This section looks for the share of Hg replaced by Ag that gives ScZrHg6 (P-6m2) a volume per atom of 19.466 Å³, allowing a tolerance of 0.200 Å³. The calculations were carried out with r2SCAN in the unnamed code. In practice, runs were possible at the following settings and no others: 0, 16.7, 50, 83.3 and 100 %.

I started at 0 %, which gives 21.334 Å³. The first run used the setting at one end of the available range, and the value it gave was too high. This meant that only the settings on one side of it were left to try, so the next run used 50 %, which gave 19.882 Å³.

The change was in the right direction but too small, so a run was made further along at 100 %, giving 18.495 Å³. With the target between the results for 50 % and 100 %, a run at 83.3 % was the obvious next step. It gives 18.939 Å³. Although 19.466 Å³ falls between the results for the adjacent settings 50 % and 83.3 %, neither result is within the tolerance, so no suitable setting was found. The best available is 50 %, which gives 19.882 Å³. A linear estimate between the two places the target at about 65 %.